Volume per atom of MgZn5O6 (P3m1) as a function of strain along [1-100] under uniaxial stress

Which strain along [1-100] under uniaxial stress brings the volume per atom of MgZn5O6 (P3m1) to 11.839 Å³? We accept results within 0.006 Å³. Each run is done with Quantum ESPRESSO at the PBEsol level. The list of possible settings is fixed: -2, -1, 0, +1 and +2 %. Runs at other settings are not possible.

We start at 0 %. The result is 11.811 Å³. So far the result is too low. From physics, stretching a crystal usually gives it more volume. The next setting is chosen on the side this points to. +2 % gives 11.867 Å³.

From a linear estimate, the target lies at about +1.0 %. We pick +1 %, the nearest available setting, and get 11.842 Å³. That is within the tolerance of the target. The search ends here.